We have 9 crystals of space group Cm and want one whose minimum optical phonon frequency is 141.4 cm⁻¹, give or take 10.0 cm⁻¹. We calculate the minimum optical phonon frequency for one candidate after another with PET-OMat-S in UPET 0.3.1.

We know the bulk modulus of every candidate from earlier calculations. The table shows them.

<table>
<tr><th>candidate</th><th>bulk modulus (GPa)</th></tr>
<tr><td>Al4BiSb3</td><td>45</td></tr>
<tr><td>Ni2SiGe</td><td>147</td></tr>
<tr><td>Cd6Te5S</td><td>37</td></tr>
<tr><td>Mg5HgTe5S</td><td>36</td></tr>
<tr><td>AlIn4BAs5P</td><td>58</td></tr>
<tr><td>B4PN3</td><td>274</td></tr>
<tr><td>Al5GaInAs7</td><td>63</td></tr>
<tr><td>Al2Ga4As3P3</td><td>69</td></tr>
<tr><td>SiC11</td><td>352</td></tr>
</table>

If we look at earlier results for crystals of space group Cm, a higher bulk modulus mostly comes with a higher minimum optical phonon frequency. We choose the next candidate with that in mind. We try Mg5HgTe5S first and find 24.1 cm⁻¹. Since we're below the target, we try Ni2SiGe, with its higher bulk modulus of 147 GPa. It gives 92.7 cm⁻¹. That lands too low. We choose B4PN3, which has a higher bulk modulus of 274 GPa, and get 289.7 cm⁻¹. The target is 141.4 cm⁻¹, and the results plus the guiding rule place the wanted bulk modulus somewhere between 147 GPa and 274 GPa. When we check the candidates we have not run yet, none of them has a bulk modulus in that band. The search therefore ends here, with Ni2SiGe closest at 92.7 cm⁻¹.